The aim was a mean nearest-neighbour distance of 2.3180 Å for Ni7Si2Ge2 (P3m1), with a tolerance of 0.0020 Å, reached by varying the pressure. All runs were done in UPET at the PET-OMat-S level. Runs were available for 0, 2, 4, 6 and 8 GPa, and only for these.

A first run was made at 0 GPa. It gave 2.3303 Å. The value so far was too high. Because pressure usually brings the atoms closer together, the next run used 2 GPa, which gave 2.3218 Å. The step had been in the right direction but too short. The next run, at 4 GPa, went further and gave 2.3138 Å. The closest result was 2.3218 Å, obtained with 2 GPa. No setting fell within the tolerance: the neighbouring settings 2 GPa and 4 GPa gave results on either side of 2.3180 Å, and a straight line between them reached it at about 3.0 GPa.